We want to find the share of Y replaced by La at which the lattice parameter a of YAs (rock salt) comes to 6.1015 Å, to within 0.0200 Å, using PBEsol calculations in VASP. The calculations can be done at 0, 25, 75 and 100 % and at no other settings.

The first run, at 0 %, gives 5.7485 Å. The first run already used the setting at the end of the range, and its value came out too low. Only settings on one side remain, so the next run used 75 %, which gave 6.0286 Å. The last two runs define a straight line that crosses the target at about 95 %. At 100 %, the closest setting we can use, the result is 6.1098 Å. This result is inside the tolerance, so the search is complete.